## Finding the biaxial strain in the (001) plane at which CeIr3B (Pm-3m) has the wanted mean nearest-neighbour distance

Using MACE-MPA-0 in MACE 0.3.16, we search for the biaxial strain in the (001) plane that brings the mean nearest-neighbour distance of CeIr3B (Pm-3m) to 2.284 Å, accepting any result within 0.002 Å. The calculations can be done at -2.4, -1.6, -0.8 and 0 % and at no other settings.

The first run, at 0 %, gives 2.309 Å. Our current value was too high. Physics helps here: stretching a crystal usually moves its atoms apart. That fixes the side of the next setting, −0.8 %, and the run there gave 2.297 Å. From a linear estimate through the last two points, the target lies near −1.67 %. We ran the closest available setting, −1.6 %, and obtained 2.285 Å. That meets the target of 2.284 Å within the tolerance, which ends the search after three runs.

Here is the full list of runs described in this section, in the order in which they were carried out.

| strain (%) | mean nearest-neighbour distance (Å) |
|---|---|
| 0 | 2.309 |
| −0.8 | 2.297 |
| −1.6 | 2.285 |